Finding the pressure at which HfVO4 (Cmmm) has a given lattice parameter b

Find the pressure for which the lattice parameter b of HfVO4 (Cmmm) equals 6.642 Å, within 0.005 Å. The calculations use PET-OMat-S and run in UPET 0.3.1. The allowed settings are 0, 2, 4 and 8 GPa. We cannot run a calculation at any other setting.

The first run is at 2 GPa. It gives 6.664 Å. The value so far is too high. We know that pressure usually shortens the lattice parameters. So the next setting is 8 GPa, on the side this points to. It gives 6.597 Å.

The last two runs define a straight line. On it, the target lies at roughly 4.0 GPa. The closest setting we can use is 4 GPa, which gives 6.641 Å. This is within the tolerance, so the search ends.